### Screening crystals with the half-Heusler structure for a target band gap

Which of 9 crystals with the half-Heusler structure has a band gap of 1.32 eV, give or take 0.04 eV? To answer this, we calculate the band gap of one candidate after another, using rVV10 in Quantum ESPRESSO 7.5.

The mean atomic mass of every candidate is known in advance and is given in the following table.

```
candidate  mean atomic mass (u)
LiAlSi                       21
TiCoSb                       76
LiZnN                        29
ZrPtSi                      105
HfPtSi                      134
TiPtSi                       90
LiGaSi                       35
LiZnP                        34
LiInSi                       50
```

We can guide the search with a trend seen in earlier results for crystals with the half-Heusler structure: where the mean atomic mass is higher, the band gap is mostly larger as well.

As a first candidate we take LiAlSi, which gives 0.25 eV. Because the value is below the target, we look for a higher mean atomic mass and take ZrPtSi (105 u). Its result is 1.30 eV. This matches the target of 1.32 eV, so the search stops after two runs.